A search through single layers that contain selenium for a given ionisation energy

This search covers 13 single layers that contain selenium. The goal is an ionisation energy of 5.8 eV, within 0.1 eV. Candidates are calculated one at a time with PBE in PySCF.

Earlier calculations give the band gap of every candidate. These values are listed below.

| candidate | band gap (eV) |
|---|---|
| Bi2Se3 | 0.8 |
| Hf3TeSe5 | 0.3 |
| Hf3SeS5 | 1.2 |
| MoSe2 | 1.5 |
| BiSb3Se6 | 0.6 |
| Sn2SeS | 1.1 |
| La2Se2S | 2.2 |
| Hf6TeSe10S | 0.6 |
| Bi2Se2S | 0.9 |
| Bi2Sb2TeSe5 | 0.6 |
| HfSe2 | 0.7 |
| Sc2Se2S | 1.3 |
| MnBiSbSe4 | 0.4 |

Earlier results for single layers that contain selenium show a trend. Those with a larger band gap mostly have a higher ionisation energy. We use this to choose the next candidate.

The first candidate is Hf3TeSe5. Its ionisation energy comes out as 5.2 eV. The result is below the target. The next candidate should have a larger band gap. We take Bi2Se3, whose band gap is 0.8 eV. It gives 6.1 eV. Too high. We move to a smaller band gap and choose BiSb3Se6 (0.6 eV). The result is 5.6 eV. By a straight line through the last two results, we need a band gap of about 0.7 eV. HfSe2 has 0.7 eV, the nearest value left. Its result is 5.7 eV. The result is close enough to the target. This crystal is the answer.